### Finding the biaxial strain in the (0001) plane that gives CdH2O2 (P-3m1) a wanted density

We determine the biaxial strain in the (0001) plane for which the density of CdH2O2 (P-3m1) equals 4.963 g/cm³ within 0.005 g/cm³, and we do so by running r2SCAN+D3(BJ) calculations in VASP 6.6.1. We can only run the calculations at -1, -0.5, 0, +0.5 and +1 %.

The first run, at -0.5 %, gives 5.014 g/cm³.

The current value is too high, and stretching a crystal usually lowers its density. The next setting is therefore 0 %. It returns 4.987 g/cm³.

A linear estimate from the last two points puts the target at about +0.44 %. The closest setting available is +0.5 %, and it yields 4.960 g/cm³.

Since the value is within the tolerance, the search ends.

The following table summarises each run of this search in the order it takes place.

| strain (%) | density (g/cm³) |
|---|---|
| -0.5 | 5.014 |
| 0 | 4.987 |
| 0.5 | 4.960 |